Selection from crystals that contain lutetium by entropy at 298 K

Which of 15 crystals that contain lutetium has an entropy at 298 K of 36.5 J/(K·mol of atoms), within 1.0 J/(K·mol of atoms), is examined here with PET-OMAD-S in UPET, the entropy at 298 K being calculated for one candidate at a time.

As a starting point, the mean nearest-neighbour distance of each candidate, as determined in earlier calculations, is shown below.

| candidate | structure | mean nearest-neighbour distance (Å) |
|---|---|---|
| LuRh3B | Pm-3m | 2.23 |
| Lu3InN | Pm-3m | 2.51 |
| Lu3TlC | Pm-3m | 2.56 |
| LuAuSn | half-Heusler | 2.85 |
| LuPt3 | Cu3Au type | 2.85 |
| LuN | rock salt | 2.33 |
| LuOs2Si2 | I4/mmm | 2.53 |
| LuBi2ClO4 | P4/mmm | 2.37 |
| LuZrRu2 | Heusler | 2.82 |
| LuPO4 | I4_1/amd | 1.67 |
| Lu3YNi4Sb4 | P-43m | 2.69 |
| Lu3TiH8 | Pm-3m | 2.00 |
| LuBO3 | R-3c | 1.56 |
| Na3LuY2S6 | C2/m | 2.74 |
| LuInCu2 | Heusler | 2.80 |

Earlier results indicate that, within crystals that contain lutetium, the entropy at 298 K mostly rises with the mean nearest-neighbour distance: those with a larger mean nearest-neighbour distance have a higher entropy at 298 K. The search was directed on this basis.

For Lu3TlC, the first crystal calculated, the entropy at 298 K comes out as 39.8 J/(K·mol of atoms). To lower the result, a crystal with a smaller mean nearest-neighbour distance is selected: LuBi2ClO4 (2.37 Å). Its calculation yields 27.0 J/(K·mol of atoms). Linear estimation based on the previous two results points to a mean nearest-neighbour distance of about 2.51 Å. Accordingly, Lu3InN, with 2.51 Å, is calculated next, giving 37.3 J/(K·mol of atoms). This crystal meets the target within the tolerance and is thus the one being looked for.